### Adjusting the pressure to reach a target minimum direct gap in PbSb2O6 (P-31m)

At which pressure does the minimum direct gap of PbSb2O6 (P-31m) reach 2.84 eV? We allow a tolerance of 0.01 eV and find the answer with r2SCAN calculations in VASP. It helps to know from the start that runs are possible only at 0, 2.5, 5 and 7.5 GPa and at no setting in between.

To start, we run the calculation at 0 GPa. It gives 2.92 eV. A value that is too high at an extreme setting narrows the search a good deal: only the settings on one side are left. Following this, we move on to 2.5 GPa. The calculation gives 2.88 eV.

The last two runs define a straight line, and that line reaches the target near 5.0 GPa. The closest setting on offer is 5 GPa. It gives 2.84 eV. That result lies within the tolerance, and we can stop here. The search took three runs.

Here is a summary of each run in this example, in the same order as they were carried out.

| pressure (GPa) | minimum direct gap (eV) |
|---|---|
| 0 | 2.92 |
| 2.5 | 2.88 |
| 5 | 2.84 |